### Tuning the formation energy of CuSbS2 (Pnma) by share of Cu replaced by Ag

At which share of Cu replaced by Ag does the formation energy of CuSbS2 (Pnma) reach -0.223 eV/atom, within 0.004 eV/atom? Calculations with HSE06 in VASP answer this. Values are available at 0, 25, 50, 75 and 100 %. Other settings have no entries.

At 0 %, the first run gives -0.302 eV/atom. The first run used a setting at one end of the range. Its result was too low. Only settings on one side are left. The next run uses 50 % and gives -0.255 eV/atom. By a straight line through the last two points, the target lies at about 84 %. Nearest setting: 75 %. Result: -0.238 eV/atom. The last two runs give a linear estimate of about 97 %. The next run is at 100 %, the nearest available setting. It gives -0.222 eV/atom. The target is met within the tolerance. The search ends after four runs.

The following table gives every run in order.

```
share replaced (%)  formation energy (eV/atom)
0                                       -0.302
50                                      -0.255
75                                      -0.238
100                                     -0.222
```